Search for a wanted density among crystals of three elements

Among 9 crystals of three elements, the task is to find one with a density of 4.69 g/cm³, within 0.09 g/cm³. The density is calculated with PBE in VASP, one candidate at a time.

Each candidate's mean atomic mass is already available and is shown in the table below.

| candidate | mean atomic mass (u) |
|---|---|
| Ge2SbO (P6/mmm) | 71 |
| Ge3SnTe4 (P4/mmm) | 106 |
| Mg6TiW (Amm2) | 47 |
| Cd3TeO2 (P6/mmm) | 83 |
| VSeS3 (cubic perovskite) | 45 |
| Be3CdSe4 (I-42m) | 57 |
| Ga4PN3 (P-4m2) | 44 |
| Mg3TiN3 (P6_3/m) | 23 |
| LiTaO2 (Cmmm) | 55 |

In earlier results for crystals of three elements, the mean atomic mass and the density mostly rise together, so that a higher mean atomic mass tends to mean a higher density. The candidates are picked with this in mind. The search begins with Ge2SbO. Its density is 5.70 g/cm³. This is too high, so the next candidate has a lower mean atomic mass: Be3CdSe4, whose mean atomic mass is 57 u. It gives 4.71 g/cm³. This is the crystal the search was looking for.